Goal: among 16 films with (010) faces, find one whose electron affinity is 4.459 eV within 0.100 eV. Calculations use PBEsol in Quantum ESPRESSO, one crystal at a time. For each candidate, the band gap is known from earlier calculations:

| candidate | crystal structure | film | band gap (eV) |
|---|---|---|---|
| BaCSNCl(010) | P2_1/m | 6.9 Å | 3.79 |
| Mg2CdO3(010) | Immm | 4.4 Å | 1.76 |
| Li2TiO3(010) | Immm | 5.9 Å | 1.18 |
| Ga2AsN(010) | Cm | 10.7 Å | 1.30 |
| SiGe(010) | Imm2 | 6.5 Å, H-capped | 0.72 |
| Sn2TeS(010) | Cm | 8.5 Å | 0.66 |
| AlGaB2N4(010) | Cm | 5.7 Å | 2.49 |
| Si3Sn(010) | Fmm2 | 4.8 Å, H-capped | 0.96 |
| CaH2(010) | Pnma | 3.5 Å | 3.21 |
| MgZn2CdTe4(010) | Cm | 8.8 Å | 1.85 |
| LaYO3(010) | C2/m | 7.6 Å | 2.80 |
| PbF2(010) | Pnma | 9.6 Å | 4.18 |
| MnCd2S3(010) | Imm2 | 12.1 Å | 0.61 |
| MgZnO2(010) | Pmc2_1 | 11.2 Å | 1.74 |
| AlGaPN(010) | Cm | 8.7 Å | 0.81 |
| Y2HfGeO7(010) | Cm | 4.6 Å | 3.19 |

Among films with (010) faces, band gap and electron affinity mostly move in opposite directions: a larger band gap tends to mean a smaller electron affinity. This guides our choice.

For Sn2TeS(010), the first candidate, the electron affinity is 3.885 eV.

Since the result is too low, the next candidate has a smaller band gap: MnCd2S3(010), at 0.61 eV, giving 4.450 eV.

This is the crystal we wanted. We stop here.